The aim is to find the strain along [11-20] under uniaxial stress at which the mean nearest-neighbour distance of Sc3GaN4 (R-3m) reaches 2.166 Å, within 0.002 Å. This is determined by calculations with PBEsol in VASP 6.6.1. Calculations are available only at the following settings: 0, +0.75, +1.5 and +2.25 %.

At 0 %, the first run yields 2.199 Å.

The first run used the extreme setting at one end of the available range, and its value was already too high. Only settings on one side of it could therefore bring the value down, and the next run used +1.5 %, which gave 2.178 Å.

Linear estimation from the last two runs places the target near +2.36 %. The closest available setting, +2.25 %, gives 2.167 Å.

The deviation from the target is within the tolerance. The search therefore ends.